Screening crystals that contain barium by mean nearest-neighbour distance

There are 14 crystals that contain barium to choose from. We want one whose mean nearest-neighbour distance is 1.940 Å, to within 0.040 Å. The mean nearest-neighbour distance is calculated for each candidate in turn, with the unnamed code at the r2SCAN level.

For all candidates, the mean atomic mass is known in advance:

```
candidate      structure  mean atomic mass (u)
BaMnF6              R-3m                    38
BaSnP2O8            C2/m                    37
BaScBO3F2          P-62c                    35
BaLaTi2O6          Fm-3m                    47
BaSrO4            P4/mmm                    48
BaCaTi2O6            R3m                    37
Ba3MoO6             C2/m                    60
Ba3Co               Cmmm                   118
BaAlGeF           P4/nmm                    64
Ba4Zr2SnPbO12     I4/mmm                    62
Ba2YCu3O6         P4/mmm                    54
BaSr5GaBiO2       P4/mmm                    89
Ba2PbBiO6           C2/m                    79
BaSrZr2O6           Pmm2                    50
```

Earlier results for crystals that contain barium show a trend. Those with a higher mean atomic mass mostly have a larger mean nearest-neighbour distance. We use this to guide the choice.

First up is BaScBO3F2, with a mean nearest-neighbour distance of 1.806 Å.

Too low. We move to a higher mean atomic mass and try BaLaTi2O6 (47 u). The result is 2.146 Å.

Drawing a straight line through the last two results gives a mean atomic mass of about 40 u. We pick BaMnF6, whose mean atomic mass of 38 u is closest. It gives 1.931 Å.

This crystal meets the target of 1.940 Å within the tolerance. We stop here, after three runs.